### Ionisation energy among films that contain antimony

The question addressed here is which of 9 films that contain antimony has an ionisation energy of 4.533 eV, within 0.030 eV. The ionisation energy is calculated for one candidate at a time with PBE in VASP.

Previous calculations have established the mean nearest-neighbour distance of each candidate, and these values are summarized in the table.

\begin{tabular}{lrrr}
\hline
candidate & crystal structure & film & mean nearest-neighbour distance (Å) \\
\hline
Al3Ga2InSb6(10-10) & P31m & 20.0 Å & 2.69 \\
CaMg2Sb2(0001) & P-3m1 & 22.7 Å & 2.92 \\
GaAlSb2(11-20) & P3m1 & 4.4 Å & 2.64 \\
AlGaSbAs(11-20) & R3m & 8.4 Å & 2.52 \\
GeSnSb2Te5(010) & Cm & 6.2 Å & 2.81 \\
In3Sb2P(100) & I-4m2 & 6.8 Å & 2.73 \\
Al2SbAs(100) & P-4m2 & 10.6 Å & 2.55 \\
KSbS2(001) & C2/c & 11.9 Å & 2.63 \\
CoSbO4(100) & I-4m2 & 3.9 Å & 1.91 \\
\hline
\end{tabular}

For films that contain antimony, the ionisation energy has been found in most cases to decrease as the mean nearest-neighbour distance increases, which informs the selection of the next candidate. The first candidate is CaMg2Sb2(0001), and its ionisation energy comes out at 3.900 eV. Since the value falls short of the target, the search turns to a crystal with a smaller mean nearest-neighbour distance, namely KSbS2(001) (2.63 Å). The result is 4.781 eV. This result is too high, so a crystal with a larger mean nearest-neighbour distance is taken next: In3Sb2P(100), whose mean nearest-neighbour distance is 2.73 Å. It gives 4.602 eV. The last two results, taken along a straight line, suggest a mean nearest-neighbour distance near 2.77 Å. Among those not yet calculated, GeSnSb2Te5(010) comes closest at 2.81 Å. Its result is 4.532 eV. The result matches the target of 4.533 eV, so this crystal is the one sought, found after four runs.